Which of these 12 crystals that contain phosphorus reaches an effective electron mass of 0.306 mₑ, within 0.020 mₑ? Candidates are calculated singly with PBEsol in VASP 6.6.1.

Below, minimum direct gap for each candidate, taken from earlier calculations.

| candidate | structure | minimum direct gap (eV) |
|---|---|---|
| ScPO4 | Cmmm | 1.167 |
| AlGa2As2P | Cm | 1.258 |
| AlGa6As5P2 | R3m | 0.752 |
| Al4Ga2As5P | P3m1 | 0.992 |
| Ca2PI | R-3m | 1.755 |
| AlB5As2P4 | Cm | 1.327 |
| CdSnP2 | I-42d | 0.360 |
| Ca2PCl | P3m1 | 2.030 |
| Ba3Na3BiP2 | P-6 | 0.454 |
| Cs4ZnAsP | R3m | 1.153 |
| NaPTeSe | R3m | 0.981 |
| Al5BP6 | P3m1 | 0.793 |

Earlier results for crystals that contain phosphorus show minimum direct gap and effective electron mass mostly rising together: a larger minimum direct gap, a larger effective electron mass. The next candidate is chosen accordingly.

Calculating NaPTeSe first yields an effective electron mass of 0.131 mₑ. This is too low, so a crystal with a larger minimum direct gap comes next: AlB5As2P4, with a minimum direct gap of 1.327 eV. It gives 0.303 mₑ. Its value matches 0.306 mₑ within the tolerance, so this is the crystal looked for.